### Finding a target ionisation energy within films that contain calcium

One candidate at a time, PBE+D3(BJ) calculations in VASP 6.6.1 give the ionisation energy of 11 films that contain calcium until one reaches 4.17 eV, within 0.20 eV. All crystals were relaxed with PBE first. Earlier calculations give the band gap of each candidate:

```json
[
  {"candidate": "SrCaTeS(11-20)", "crystal structure": "R3m", "film": "8.8 Å", "band gap (eV)": 2.026},
  {"candidate": "CaO(110)", "crystal structure": "rock salt", "film": "3.4 Å", "band gap (eV)": 2.310},
  {"candidate": "CaHCl(11-20)", "crystal structure": "P6_3/mmc", "film": "5.8 Å", "band gap (eV)": 2.875},
  {"candidate": "SrCaGe(001)", "crystal structure": "Pnma", "film": "18.4 Å", "band gap (eV)": 0.150},
  {"candidate": "CaF2(010)", "crystal structure": "Pnma", "film": "5.5 Å", "band gap (eV)": 6.750},
  {"candidate": "SrCa2F6(110)", "crystal structure": "Immm", "film": "13.0 Å", "band gap (eV)": 6.484},
  {"candidate": "BaCaF4(11-20)", "crystal structure": "R-3m", "film": "8.4 Å", "band gap (eV)": 5.512},
  {"candidate": "CaZn2Sb2(10-11)", "crystal structure": "–", "film": "14 Å, Zn at the surface", "band gap (eV)": 0.323},
  {"candidate": "Ca2Zn3SnSb4(10-11)", "crystal structure": "–", "film": "14 Å, Sn at the surface", "band gap (eV)": 0.355},
  {"candidate": "CaAl2SiPb(11-20)", "crystal structure": "P3m1", "film": "4.3 Å", "band gap (eV)": 0.746},
  {"candidate": "Ca4LiGaAs4(010)", "crystal structure": "Cm", "film": "4.2 Å", "band gap (eV)": 1.043}
]
```

Earlier results for films that contain calcium show that a larger band gap mostly goes with a higher ionisation energy. This guides the choice.

A first run on Ca2Zn3SnSb4(10-11) returns an ionisation energy of 3.67 eV. To bring the value up, the next candidate has a larger band gap: CaAl2SiPb(11-20) (0.746 eV). It returns 4.25 eV. That matches 4.17 eV within the tolerance, so this is the crystal.